We look for the thickness of a film with (11-20) faces that gives Al2O3 (R3m) a mean nearest-neighbour distance of 1.762 Å, within 0.002 Å, using r2SCAN calculations in the unnamed code. The settings that can be run are 4.5, 6, 7.5 and 9 Å, and nothing in between.

We start at 6 Å and obtain 1.771 Å. This is too high, and a single run does not show which way to go, so a second run is made at 7.5 Å. It gives 1.787 Å.

Wrong direction. On the other side, at 4.5 Å, the result is 1.762 Å. With this, the result is within the tolerance and we stop after three runs.